**Finding the strain along [001] under uniaxial stress that gives Mg2SiSnN4 (I-4) a chosen volume per atom**

This section looks for the strain along [001] under uniaxial stress at which Mg2SiSnN4 (I-4) has a volume per atom of 12.466 Å³. A deviation of 0.005 Å³ is allowed. The calculations use PBE in Quantum ESPRESSO. Results can be computed for -1.6, -0.8, 0, +0.8 and +1.6 %, but not for any other setting.

The search begins at 0 %. Here the result is 12.487 Å³. So far the result is too high. Since stretching a crystal usually gives it more volume, the next setting should be -1.6 %. The run with -1.6 % gives 12.442 Å³. The last two runs define a straight line. This line reaches the target at roughly -0.75 %. The run at the nearest setting, -0.8 %, gives 12.465 Å³. This result is within the tolerance of the target. The search ends here.